Selecting from crystals of 5 elements by Young's modulus

The question is which of 12 crystals of 5 elements reaches a Young's modulus of 32.84 GPa, with a tolerance of 8.00 GPa. Candidates are calculated individually with SevenNet-l3i5 in SevenNet 0.13.0. The table lists the volume per atom of each candidate, taken from earlier calculations.

| candidate | structure | volume per atom (Å³) |
|---|---|---|
| Cr2FeCoMo2B4 | P2/m | 9.67 |
| Ba4TiNbSn2O12 | I4/mmm | 14.38 |
| Rb3KNiHgO4 | Amm2 | 24.04 |
| Mg4SiGe2SnO12 | P1 | 11.43 |
| Li2ZnGeSe2S2 | Fmm2 | 22.02 |
| Zn2Co2Ru2SiGe | P-4m2 | 12.63 |
| AlGa2BAs2N2 | Pm | 15.03 |
| Ca6Ti2ZnCoO12 | R32 | 12.40 |
| V2CoNiSiGe | I2_12_12_1 | 13.87 |
| TaNb2Co3SiGe2 | Amm2 | 14.05 |
| Ti2TaMoCN3 | P3m1 | 10.50 |
| ZnCu2GeTe2Se2 | P1 | 25.11 |

The candidates are crystals of 5 elements. For such crystals of 5 elements, earlier results link a larger volume per atom with a lower Young's modulus in most cases. The choice relies on this link.

The first candidate is Mg4SiGe2SnO12, with a Young's modulus of 126.70 GPa. To bring the value down, AlGa2BAs2N2 is calculated next, with a larger volume per atom of 15.03 Å³. It yields 68.86 GPa. Above target. Next is Li2ZnGeSe2S2, chosen for its larger volume per atom (22.02 Å³), with the result 42.42 GPa. On a linear estimate, the target corresponds to a volume per atom of about 24.55 Å³. Among the candidates not yet tried, Rb3KNiHgO4 is closest with 24.04 Å³. Its result is 33.28 GPa. The result matches the target of 32.84 GPa within the tolerance, so this crystal is the one sought.